Which value of the biaxial strain in the (010) plane brings Ga3In2As3P2 (Cm) to the wanted density

The question was what biaxial strain in the (010) plane brings the density of Ga3In2As3P2 (Cm) to 4.83 g/cm³, give or take 0.01 g/cm³. I searched for the answer with MACE-MPA-0 in MACE 0.3.16. Runs are possible only at 0, +0.5, +1 and +1.5 %.

At 0 %, the first result was 4.86 g/cm³.

The last result was too high, and since stretching a crystal usually lowers its density, +1 % was the sensible next setting. That run gave 4.79 g/cm³.

A straight line through the last two runs reaches the target at about +0.43 %. The nearest setting I could use was +0.5 %, and it gave 4.83 g/cm³.

Close enough to the target, so I stopped here.

Below are all the runs I just described, in the order I made them.

| strain (%) | density (g/cm³) |
|---|---|
| 0 | 4.86 |
| 1 | 4.79 |
| 0.5 | 4.83 |